Among 15 crystals that contain sulfur, one with a band gap of 1.21 eV, within 0.10 eV, is to be found. Candidates are calculated one at a time with WC in Quantum ESPRESSO. Relaxation of the structures was done earlier, with PBE, a different method. The mean atomic mass of each candidate is already known and is listed below.

```json
[
  {"candidate": "Cd2TeS", "structure": "P4/mmm", "mean atomic mass (u)": 96.12},
  {"candidate": "Cu4SeS", "structure": "Amm2", "mean atomic mass (u)": 60.87},
  {"candidate": "KCrS2", "structure": "R-3m", "mean atomic mass (u)": 38.80},
  {"candidate": "CuAu2TeS3I", "structure": "Cm", "mean atomic mass (u)": 101.02},
  {"candidate": "Na2ZnS2", "structure": "P2_1/c", "mean atomic mass (u)": 35.10},
  {"candidate": "RuGeS", "structure": "Pmn2_1", "mean atomic mass (u)": 68.59},
  {"candidate": "MgZn3Se2S2", "structure": "P3m1", "mean atomic mass (u)": 55.31},
  {"candidate": "MgHgS2", "structure": "P3m1", "mean atomic mass (u)": 72.25},
  {"candidate": "Cs2Al2SO3", "structure": "R-3m", "mean atomic mass (u)": 49.98},
  {"candidate": "CaMg2Sn2S5", "structure": "I4/mmm", "mean atomic mass (u)": 48.64},
  {"candidate": "GaInS3", "structure": "P6_3/mmc", "mean atomic mass (u)": 56.14},
  {"candidate": "HgPb2S3", "structure": "P-3m1", "mean atomic mass (u)": 118.53},
  {"candidate": "RuPbSO2", "structure": "P4/mmm", "mean atomic mass (u)": 74.47},
  {"candidate": "Al2S3", "structure": "Cc", "mean atomic mass (u)": 30.03},
  {"candidate": "CdSO4", "structure": "Pmn2_1", "mean atomic mass (u)": 34.74}
]
```

Among crystals that contain sulfur, a higher mean atomic mass has mostly gone with a smaller band gap in earlier results. The choice is guided by this.

For Cd2TeS, taken first, the band gap is 0.00 eV.

The value lies below the target. A lower mean atomic mass is therefore sought, and RuGeS, at 68.59 u, gives 0.65 eV.

A straight line through the last two results puts the target at a mean atomic mass of about 44.87 u. Of those left, CaMg2Sn2S5 comes nearest (48.64 u) and gives 0.00 eV.

The result for CaMg2Sn2S5 moved away from the target, against the rule of thumb. So the mean atomic mass is not all that counts. The search continues. To bring the result up, Al2S3 is calculated next, with a lower mean atomic mass of 30.03 u. It gives 2.65 eV.

From a straight line through the two latest results, a mean atomic mass of about 40.14 u is expected to meet the target. KCrS2, with 38.80 u, is nearest among the remaining ones. Result: 1.13 eV.

This crystal meets the target. The search was completed in five runs.